### Search among crystals that contain tin for a target volume per atom

Among 14 crystals that contain tin, a crystal with a volume per atom of 26.32 Å³, to within 0.70 Å³, was sought. Candidates were calculated one after another with PBEsol, using CP2K. Values of the mean atomic mass, already known for every candidate, are given in the table below.

| candidate | structure | mean atomic mass (u) |
|---|---|---|
| TiSnPb2O6 | Fm-3m | 68 |
| CaSnO3 | R-3 | 41 |
| Li3ZnPt3Sn | Pmm2 | 99 |
| Si7Ge3Sn4 | Imm2 | 64 |
| SnSiO4 | Pc | 35 |
| Ge3Sn2Te3Se2 | Cm | 100 |
| Ca3Sn2O7 | Cmcm | 39 |
| Sr3Ti2SnO9 | P4/mmm | 41 |
| Si2SnCO8 | Pmmm | 26 |
| SnPbTeS | Pmmn | 121 |
| Ni2Pd2Si3Sn | Pm | 67 |
| HfSnSe4 | Imma | 102 |
| TiSn3TeSe3S4 | Cm | 75 |
| Sn3PbSe8 | Cmmm | 100 |

In earlier results for crystals that contain tin, crystals whose mean atomic mass was higher mostly also had a larger volume per atom. Candidates were chosen with this in mind. For Ca3Sn2O7, the first candidate, the calculated volume per atom was 13.60 Å³. As the value fell short of the target, the next candidate was Li3ZnPt3Sn, whose mean atomic mass was higher at 99 u. The result was 15.02 Å³. To raise the result, a candidate with a higher mean atomic mass was selected, namely SnPbTeS (121 u). It gave 29.43 Å³. To lower the result, a candidate with a lower mean atomic mass was selected, namely HfSnSe4 (102 u). It gave 26.36 Å³. This crystal matched the target of 26.32 Å³, and the search ended after four runs.